Problem: at which strain along [111] under uniaxial stress does the density of GaAs (zinc blende) reach 5.25 g/cm³, to within 0.01 g/cm³? We answer this with PBE+D3(BJ) calculations in SIESTA. Keep in mind that calculations are available only at -4.5, -3, -1.5 and 0 %, so the answer has to be one of these settings.

At −4.5 %, the first calculation yields 5.27 g/cm³. So far the result is too high. Recall that stretching a crystal usually lowers its density. Following that, we try −1.5 % next and obtain 5.17 g/cm³. The results at −4.5 % and −1.5 % lie on either side of the target. A run at −3 %, between the two, gives 5.22 g/cm³. No setting meets the tolerance. The target of 5.25 g/cm³ lies between the results for −4.5 % and −3 %, which are neighbouring settings, but neither result is close enough. The closer of the two is −4.5 %, with 5.27 g/cm³. A straight line between the two results reaches 5.25 g/cm³ at about −3.9 %.